# Finding the share of La replaced by Pb at which LaS (rock salt) reaches a set maximum zone-centre vibration frequency

I want the share of La replaced by Pb that brings the maximum zone-centre vibration frequency of LaS (rock salt) to 265 cm⁻¹, within 6 cm⁻¹, and I find it through PBEsol calculations in VASP. In this workflow I am limited to the settings 0, 25, 50, 75 and 100 %.

The run at 75 % comes first and gives 174 cm⁻¹. That is too low, and one run does not tell me which way to go, so I make a second run at 25 %. It gives 254 cm⁻¹. The change helped but not enough. Going on to 0 %, I get 269 cm⁻¹. This result is close enough to the target of 265 cm⁻¹, and I end the search after three runs.